This search goes through 10 crystals of space group Pm-3m for an elastic constant C12 of 45.01 GPa, within 2.00 GPa. optB88-vdW calculations in SIESTA treat one candidate at a time.

The table lists the mean nearest-neighbour distance of each candidate, taken from earlier calculations.

```
candidate  mean nearest-neighbour distance (Å)
Y4PN3                                    2.567
Cd3SnO                                   2.550
Y4PTe3                                   3.028
Ca3SnO                                   2.607
Sn4Se3S                                  3.037
Pb4Se3S                                  3.101
Zn4Se3S                                  2.668
Te                                       3.227
Mg4Se3S                                  2.731
Sr3SnO                                   2.785
```

Earlier results for crystals of space group Pm-3m show that those with a larger mean nearest-neighbour distance mostly have a lower elastic constant C12. This guides the choice of candidate. The first candidate is Cd3SnO, with an elastic constant C12 of 60.77 GPa. Too high. Next comes Sr3SnO, with a larger mean nearest-neighbour distance of 2.785 Å. Result: 24.89 GPa. The last two results, joined by a straight line, reach the target at a mean nearest-neighbour distance of about 2.653 Å. Of those left, Zn4Se3S (2.668 Å) is closest. It gives 45.54 GPa. This crystal meets the target of 45.01 GPa, and the search ends after three runs.